# Locating a crystal with a set density among crystals that contain nickel

Objective: a density of 6.9 g/cm³ ± 0.3 g/cm³ among 16 crystals that contain nickel. Method: SevenNet-0 in SevenNet, one candidate per run.

The table below gives the mean atomic mass of every candidate, known in advance.

```
candidate	structure	mean atomic mass (u)
Al4Ni2RhRu	R-3m	53.66
NiRuGe	P4/nmm	77.46
TiNiSi4	R-3m	36.48
NiPd3	P6_3/mmc	94.49
Al4Ni3Rh	P4/mmm	48.36
NbNiSi	P4_2/mmc	59.89
NiRh	R-3m	80.80
Fe3Ni2Pt	Pmma	80.00
Mn3Fe2Ni5	P4/mmm	57.00
Al3Ni	R-3m	34.91
MnFeCo3Ni3	R-3m	57.96
MgNiCu	P3m1	48.85
NiCu	Cmmm	61.12
CoNi	P4/mmm	58.81
CoNi2	CdI2 type	58.77
CoNiSi4	Fd-3m	38.33
```

Guiding rule, from earlier results for crystals that contain nickel: the mean atomic mass and the density mostly rise together, so a higher mean atomic mass points to a higher density.

1. The first candidate is MnFeCo3Ni3. Its density comes out as 8.7 g/cm³.
2. The result is too high. Al4Ni3Rh, with a lower mean atomic mass (48.36 u), follows and gives 6.5 g/cm³.
3. Linear estimate from the last two points: mean atomic mass about 50.11 u. The closest remaining candidate is MgNiCu, at 48.85 u, which yields 5.9 g/cm³.
4. Contrary to the guiding rule, MgNiCu is further from the target. Other factors besides mean atomic mass are involved, and the search goes on. Since the result is below target, Mn3Fe2Ni5 is chosen for its higher mean atomic mass of 57.00 u. It gives 7.9 g/cm³.
5. The last two results, joined by a straight line, point to a mean atomic mass of roughly 52.92 u. Next: Al4Ni2RhRu (53.66 u), result 6.9 g/cm³.

The search ends here with this crystal. Total: five runs.